**Dependence of the band gap of La3Al3N2O6 (Cm) on strain along [010] under uniaxial stress**

The aim is the strain along [010] under uniaxial stress giving La3Al3N2O6 (Cm) a band gap of 2.417 eV, within 0.007 eV, found by PBEsol+D3 calculations in SIESTA. Before these calculations, the structures were relaxed with PBEsol. The runs are restricted to -3, -1.5, 0, +1.5 and +3 %.

A first calculation at -3 % yields 2.475 eV. With the first run at the end of the range already too high, the remaining candidates lie on one side. Of these, 0 % comes next and gives 2.413 eV. As this lies within the tolerance, no further runs are needed. The search took two runs.